We look for the biaxial strain in the (010) plane at which TaNbO5 (Pm) has a volume per atom of 14.39 Å³, within 0.04 Å³. The runs use SevenNet-0+D3(BJ) in SevenNet 0.13.0. The set of settings for which results can be obtained is limited to -1.2, 0, +1.2 and +2.4 %.

At 0 %, the first run yields 14.13 Å³. The current result is too low. It is known that stretching a crystal usually gives it more volume. The search therefore moves to +2.4 %, which yields 14.62 Å³. From the last two runs, a straight line puts the target near +1.3 %. Taking the closest setting, +1.2 %, gives 14.40 Å³. The tolerance is met, so no further run is needed.